We want the band gap of Zn4TeSeS2 (P3m1) to be 1.12 eV, within 0.02 eV, and vary the strain along [0001] under uniaxial stress to get there. The calculations use HSE06@PBE in GPAW 26.7.0. The crystal structures were relaxed beforehand with r2SCAN, a different method from the one used for these values. Only the following settings can be run: -2, -1, 0, +1 and +2 %.

The first run, at +1 %, gives 1.03 eV.

The value is below the target. With a single point the direction is not yet known, so we try +2 % next and get 0.94 eV.

The linear estimate from the last two runs is about 0.0 %. The nearest setting that can be used is 0 %. It gives 1.11 eV.

With this, the target 1.12 eV is met within the tolerance. The search is complete.